**Which biaxial strain in the (0001) plane gives LuGaO3 (P6_3/mmc) the wanted density**

The question is at which biaxial strain in the (0001) plane the density of LuGaO3 (P6_3/mmc) reaches 8.284 g/cm³, within 0.005 g/cm³. I answered it with PBEsol+D3(BJ) calculations in SIESTA. Runs are possible only at -0.5, 0, +0.5 and +1 %.

The first run, at 0 %, gives 8.245 g/cm³.

The value so far is too low. Since stretching a crystal usually lowers its density, the next run was -0.5 %, which gave 8.284 g/cm³.

That is within the tolerance of the target, so the search ends here.